### Searching selenium-doped crystals for a target substitution energy

One candidate at a time, r2SCAN+D3(BJ) calculations in the unnamed plane-wave code give the substitution energy of 13 selenium-doped crystals, until one reaches 1.44 eV within 0.10 eV.

The table lists the change in volume per atom of every candidate, taken from earlier calculations.

| candidate | crystal structure | defect | change in volume (%) |
|---|---|---|---|
| ZnAg2SiS4 | Pc | Se-doped, cell of 32 atoms | 0.879 |
| SrSiO3 | cubic perovskite | Se-doped, cell of 40 atoms | 10.583 |
| SbI3Cl8 | P-1 | Se-doped, cell of 36 atoms | 0.921 |
| Zr3Te2 | I4/mmm | Se-doped, cell of 25 atoms | −1.174 |
| CdSiAs2 | I-42d | Se-doped, cell of 32 atoms | 0.805 |
| Sb2Te3 | R-3m | Se-doped, cell of 35 atoms | −0.076 |
| NbS2 | CdI2 type | Se-doped, cell of 27 atoms | 0.891 |
| GeBiTe3 | P-31m | Se-doped, cell of 30 atoms | −0.892 |
| Mo4Te3S5 | P3m1 | Se-doped, cell of 48 atoms | 0.458 |
| SrCu4As2 | R-3m | Se-doped, cell of 28 atoms | 0.349 |
| Zn2In2S5 | R3m | Se-doped, cell of 36 atoms | 0.632 |
| Sc2S3 | Fddd | Se-doped, cell of 40 atoms | 0.565 |
| SrBi2O6 | P-31m | Se-doped, cell of 27 atoms | 4.349 |

The choice of candidate follows a pattern seen earlier for selenium-doped crystals. Where the change in volume per atom is larger, the substitution energy is mostly higher as well.

The calculation for Se-doped Zn2In2S5, the first candidate, gives 0.42 eV. Too low. The next candidate should have a larger change in volume per atom, so we take Se-doped NbS2 (0.891 %). Its result is 0.46 eV. This is too low, so a crystal with a larger change in volume per atom is next: Se-doped SbI3Cl8, with 0.921 %. It gives 1.40 eV. That settles the search: this crystal is the one wanted.